Question: at which biaxial strain in the (111) plane does the minimum direct gap of GaAs (zinc blende) reach 1.281 eV, within 0.010 eV? Answered with HSE06@PBE calculations in GPAW 26.7.0. All geometries come from a prior relaxation with PBEsol. Runs are limited to -3, -1.5, 0 and +1.5 %.

First run at −1.5 %: 1.238 eV. This is too low, but one point gives no direction. Trying 0 %, which gives 1.129 eV. The last step moved away from the target, so −3 %, on the other side, is next. It gives 1.275 eV. This meets the target within the tolerance, and no further runs are needed.